Problem: at which pressure does the volume per atom of InCuO2 (P4mm) reach 11.499 Å³, within 0.080 Å³? Calculations with PBE in Quantum ESPRESSO 7.5 answer this. Results can be obtained for 0, 2, 4 and 8 GPa, and for no other settings.

At 0 GPa, the first run gives 13.150 Å³. Here the value is too high. It is known that pressure lowers the volume per atom, so 4 GPa is chosen next. The run gives 12.029 Å³. The last step went the right way but not far enough, so the next run is at 8 GPa, further on. It gives 11.521 Å³. That result is close enough to the target of 11.499 Å³, and the search stops after three runs.